Calculations with SevenNet-0 in SevenNet are used to find which of 13 crystals that contain molybdenum has a maximum zone-centre phonon frequency without LO shift of 354.2 cm⁻¹, within 20.0 cm⁻¹. They are made for one candidate at a time.

For each candidate, the mean nearest-neighbour distance is already known from previous calculations, and the table below gathers them.

| candidate | structure | mean nearest-neighbour distance (Å) |
|---|---|---|
| NbMoN2 | Pmm2 | 2.2111 |
| Hf3MoN4 | P-6m2 | 2.2293 |
| TiCr2MoC2 | P4mm | 1.9568 |
| AlMo4P2C | P-3m1 | 2.3428 |
| ZrMoN2 | P-3m1 | 2.2184 |
| HfMoCN | I-4m2 | 2.1537 |
| TaW2Mo | F-43m | 2.7799 |
| TiRu2MoSi2 | Pmc2_1 | 2.4667 |
| WMoSi4 | C2/m | 2.6057 |
| TiNbMoN3 | P3m1 | 2.1410 |
| TaCo5IrMo | Amm2 | 2.4942 |
| Ti2MoGe2 | P4/mbm | 2.5725 |
| TaNbW2Mo2 | Amm2 | 2.7035 |

Earlier results for crystals that contain molybdenum show that those with a larger mean nearest-neighbour distance mostly have a lower maximum zone-centre phonon frequency without LO shift. This guides the choice of the next candidate. We begin with TiCr2MoC2 and obtain 760.2 cm⁻¹. To bring the value down, we move to a larger mean nearest-neighbour distance and take TiRu2MoSi2, at 2.4667 Å. The calculation gives 364.8 cm⁻¹. Since the result is within the tolerance, the search has found its crystal.